**Finding the share of Si replaced by Sn that gives Si5GeC4 (I-4) the wanted formation energy**

Task: find the share of Si replaced by Sn at which the formation energy of Si5GeC4 (I-4) reaches 0.7100 eV/atom, within 0.0300 eV/atom. We answer this with PBE calculations in the unnamed plane-wave code. The available settings are 0, 40, 60, 80 and 100 %. No other values can be used.

First we calculate at 60 %. This gives 0.4812 eV/atom. This is too low. One run does not show which way to go. So we make a second run at 0 %. It gives 0.0295 eV/atom. We went the wrong way. A run on the other side, at 80 %, gives 0.6088 eV/atom. A straight line through the last two runs reaches the target at about 94 %. The nearest available setting is 100 %. It gives 0.7260 eV/atom. That meets the target of 0.7100 eV/atom. No more runs are needed.